The task is to find the biaxial strain in the (001) plane for which the volume per atom of Hf3Ni2Si3 (Cmcm) equals 15.15 Å³, allowing 0.01 Å³. Runs are done with r2SCAN in the unnamed code. Only 0, +0.5, +1 and +1.5 % can be run, and nothing else is available.

The first calculation, at 0 %, comes out at 15.06 Å³. +1 % next, because the value is too low and stretching a crystal usually gives it more volume. Result: 15.26 Å³. From a linear estimate the target lies at about +0.45 %. The run at +0.5 %, as near as is available, gives 15.15 Å³. That meets the target of 15.15 Å³ within tolerance. No further runs needed.

All runs described above are listed below in the order in which they were made.

```
strain (%)  volume per atom (Å³)
0                          15.06
1                          15.26
0.5                        15.15
```